We wish to determine the strain along [0001] under uniaxial stress that brings the minimum direct gap of Al2GaB2N5 (R3m) to 4.26 eV, to within 0.02 eV. The calculations are made in VASP with r2SCAN. All structures had been relaxed beforehand, using PBE. It should be kept in mind that runs are possible at -3.6, -2.4, -1.2 and 0 % and at no other settings.

To begin with, we try -3.6 %, and the result is 4.37 eV. Since the first run sat at the edge of the available settings and its value was too high, the remaining settings all lie on one side. Of these, -2.4 % is tried next and gives 4.25 eV.

This is within the tolerance of the target, so the search ends here after two runs. An interpolation between the runs suggests that the value of exactly 4.26 eV corresponds to roughly -2.50 %.